Target: a minimum direct gap of 1.486 eV for WTeS (single layer), within 0.010 eV. The biaxial strain in its plane is varied in PBEsol runs with FLEUR. Relaxation of the structures was done earlier with PBE, not with the method used here. The only available settings are -1, -0.5, 0, +0.5 and +1 %.

Starting at 0 % gives 1.543 eV. That is too high, and one run does not show which way to go, so a second run follows at +0.5 %: 1.480 eV.

This meets the target of 1.486 eV within tolerance, and no further runs are needed. An interpolation between runs gives about +0.452 % for exactly 1.486 eV.